# Finding the thickness of a film with (11-20) faces that gives ZrHfCO (R3m) a chosen density of states near the Fermi level

Our task is to find the thickness of a film with (11-20) faces for which the density of states near the Fermi level of ZrHfCO (R3m) comes to 0.555 states/eV per atom, allowing a deviation of 0.002 states/eV per atom. The calculations are done with PBEsol in the unnamed plane-wave code. The available settings are 4.9, 6.5, 8.1 and 9.7 Å. Any answer therefore has to be one of these values.

Our first calculation is at 9.7 Å. The result is 0.375 states/eV per atom. We started at the edge of the range of settings. That result was too low, which left only the settings on one side as candidates. Of these, 8.1 Å came next, with a result of 0.522 states/eV per atom. Since the last step helped but did not reach the target, we take 6.5 Å, further along, and get 0.556 states/eV per atom. That is close enough to the target of 0.555 states/eV per atom, and no further runs were needed. In total the search took three runs.